Adjustment of pressure to reach the required band gap of LiBr (rock salt)

This memo records a search for the pressure at which LiBr (rock salt) has a band gap of 7.673 eV, within 0.040 eV, using G0W0@PBE in ABINIT. Structures: relaxed in advance with r2SCAN, not with the method used for these values. Calculations can be carried out for 0, 1.5, 3 and 6 GPa only, and at no other setting.

Run 1 at 0 GPa: 7.169 eV. The first run used an end setting of the range and the result was too low. Only settings on one side remain. The next run uses 3 GPa, which gives 7.567 eV. The last step went in the right direction but not far enough. The next run is at 6 GPa, further on. It gives 7.751 eV. The results for the adjacent settings 3 GPa and 6 GPa enclose 7.673 eV, yet each lies outside the tolerance. The closest result belongs to 6 GPa and amounts to 7.751 eV. Joining the two results by a straight line gives an estimate of about 4.7 GPa for the target.

For reference, the runs described above are tabulated here in chronological order.

| pressure (GPa) | band gap (eV) |
|---|---|
| 0 | 7.169 |
| 3 | 7.567 |
| 6 | 7.751 |